Picking a crystal by its electron affinity from films with (110) faces

Among 14 films with (110) faces, which one has an electron affinity of 1.142 eV, within 0.100 eV? I find out with HSE06@PBE calculations in GPAW 26.7.0, one crystal at a time. The crystal structures come from an earlier relaxation with r2SCAN.

Here is the band gap of each candidate, as known from previous calculations.

| candidate | crystal structure | film | band gap (eV) |
|---|---|---|---|
| MgGeP2(110) | I-42d | 4.1 Å | 2.084 |
| SnS2(110) | I-42d | 13.6 Å | 2.616 |
| SrS(110) | rock salt | 4.2 Å | 3.550 |
| LaSO(110) | Cmce | 10.7 Å | 2.893 |
| Li2SiO3(110) | Cmc2_1 | 14.0 Å | 5.844 |
| AlAs(110) | zinc blende | 8.0 Å | 1.855 |
| Cd3SeS2(110) | Cmc2_1 | 12.6 Å | 2.341 |
| LiGaSe2(110) | I-42d | 6.2 Å | 3.331 |
| Nb2O5(110) | C2/m | 11.0 Å | 4.278 |
| CdSe(110) | zinc blende | 8.8 Å | 2.107 |
| SrCaTe2(110) | P4/mmm | 19.4 Å | 2.594 |
| Zn2CdO3(110) | Cmc2_1 | 10.1 Å | 2.278 |
| SrCaOsH6(110) | F-43m | 7.8 Å | 2.861 |
| PbSe(110) | rock salt | 8.6 Å | 1.680 |

For films with (110) faces, a larger band gap has mostly gone with a smaller electron affinity in earlier results, and this guides my choice. I begin the search with SnS2(110) and obtain 4.657 eV. I need a lower value, so I go to a crystal with a larger band gap. For Li2SiO3(110), with 5.844 eV, I get 1.193 eV. With this result I have found the crystal I was looking for.